The aim is to find the thickness of a film with (11-20) faces at which MgZnSeS (P3m1) has a band gap of 3.56 eV, to within 0.05 eV. Calculations were carried out with HSE06@PBE in GPAW. Before these calculations, all structures were relaxed with PBE. Only the following settings can be computed: 4, 8.1, 12.1 and 16.1 Å.

The search begins at 16.1 Å, where the result is 3.13 eV.

The value from the first run, taken at an end of the range, was too low. Since the search cannot go further in that direction, it proceeds to 8.1 Å, where the value is 3.56 eV. The result is within the tolerance, so no further runs are needed. The search required two runs in total.